For Ba2TiSnO6 (P4/mmm), the biaxial strain in the (001) plane giving a mean nearest-neighbour distance of 2.1562 Å within 0.0020 Å is sought by calculation (PBEsol, VASP). The calculations can be done at -1.5, 0, +1.5 and +3 % and at no other settings.

Run 1, at 0 %, gives 2.1661 Å. With the value too high, -1.5 % is taken next, since stretching a crystal usually moves its atoms apart. Obtained: 2.1552 Å.

The target was 2.1562 Å, and this result is within tolerance. Done. Exactly 2.1562 Å would lie at about -1.36 %, interpolated from the runs.